## Picking one of the crystals of four elements by its net spin moment per atom

In this example we search among 10 crystals of four elements. The goal is a net spin moment per atom of 1.546 μB, within 0.050 μB. We run PBE calculations in FLEUR, one candidate after another. Earlier calculations give the density of states near the Fermi level of each candidate. The table below lists these values.

```
candidate           DOS within 0.2 eV of the Fermi level (states/eV per atom)
Mn3Al3IrSn (P-6m2)                                                        0.7
MnAlPtSn (F-43m)                                                          0.6
Mn6Hg2CN (P4/mmm)                                                         0.7
AlRuBi2O6 (P4/mmm)                                                        0.3
Sr2ZrRuO6 (I4/m)                                                          0.3
MnGaPtRu (F-43m)                                                          0.6
SrFeNO2 (P4/mmm)                                                          0.4
MnCoNi3Pd3 (P-4m2)                                                        1.1
Sr2HfRuO6 (P4/mmm)                                                        0.2
Fe4CoNi4Pt (Pm)                                                           0.8
```

Here is a useful pattern from earlier results. Among crystals of four elements, the net spin moment per atom is mostly larger when the density of states near the Fermi level is higher. This guides the search.

We start with SrFeNO2. The calculation gives 0.429 μB.

The target is higher than this. We move to a crystal with a higher density of states near the Fermi level. That is Fe4CoNi4Pt, at 0.8 states/eV per atom. The result is 1.533 μB.

So this crystal matches the target of 1.546 μB. We can stop the search now.